So here's the problem: for LaCuSO (P4/nmm), what biaxial strain in the (110) plane gives a volume per atom of 17.168 Å³, to within 0.010 Å³? We'll work it out with PET-OMat-S calculations in UPET 0.3.1. We can only run the calculation at a fixed set of settings, namely 0, +0.5, +1 and +1.5 %.

So first we try 0 %. That gives 16.970 Å³. The value so far is too low. We know that stretching a crystal usually gives it more volume, so the next setting should lie on the side that corrects this. That points to +1 %, which gives 17.164 Å³. This result is within the tolerance, which ends the search.